# Searching crystals of space group I-42m for a wanted volume per atom

The task is to find which of 8 crystals of space group I-42m has a volume per atom of 11.862 Å³, within 0.500 Å³. For this, the volume per atom of one candidate after another is calculated with r2SCAN, using the unnamed code. Each candidate has a known mean atomic mass, and these values are listed in the following table.

| candidate | mean atomic mass (u) |
|---|---|
| Zn2GaAgS4 | 54.57 |
| Zn2AlCuS4 | 43.69 |
| Li2Cd2Pd7Pt5 | 122.44 |
| ZnAu2SnS4 | 88.28 |
| SrCaTa2O6 | 58.56 |
| SrTi2PbO6 | 48.65 |
| ZnAu2SnTe4 | 136.05 |
| ZnAu2SnSe4 | 111.74 |

In earlier results for crystals of space group I-42m, crystals with a higher mean atomic mass mostly showed a larger volume per atom. Candidates are therefore picked with this trend in mind.

First, ZnAu2SnSe4 is calculated, and a value of 26.027 Å³ is found.

The value is too high. The next candidate is therefore SrTi2PbO6, whose mean atomic mass of 48.65 u is lower, and 12.054 Å³ is found for it.

The target, 11.862 Å³, is met within the tolerance, so the search ends with this crystal after two runs.